## Which of the crystals that contain chromium has the desired Grüneisen parameter?

The task is to find, among 11 crystals that contain chromium, a crystal with a Grüneisen parameter of 1.433, give or take 0.010. Calculations with PET-OMAD-S, carried out in UPET, are made for one candidate after another.

Earlier calculations give the Debye temperature of each candidate, and these values are listed in the table below.

```
candidate        elastic Debye temperature (K)
CrSi2 (P6_422)                             763
VCr3 (Fm-3m)                               459
Cr3W (Fm-3m)                               424
CrW3 (Fm-3m)                               340
Cr3Sn (Pm-3n)                              479
CrB (I4_1/amd)                             918
Cr3Mo (Fm-3m)                              475
Cr3Si (Pm-3n)                              706
VCr (CsCl type)                            334
CrMo3 (Fm-3m)                              412
CrW (CsCl type)                            387
```

The choice of candidates is guided by what earlier results show for crystals that contain chromium, namely that those with a higher Debye temperature mostly have a smaller Grüneisen parameter.

Our first calculation is for VCr3, and it returns a Grüneisen parameter of 1.745.

Because the last value is too high, the next candidate should have a higher Debye temperature. CrSi2, at 763 K, is chosen and yields 1.620.

Since the value lies above the target, we turn to a crystal with a higher Debye temperature, namely CrB with 918 K, and obtain 1.438.

This crystal is therefore the one the search was looking for.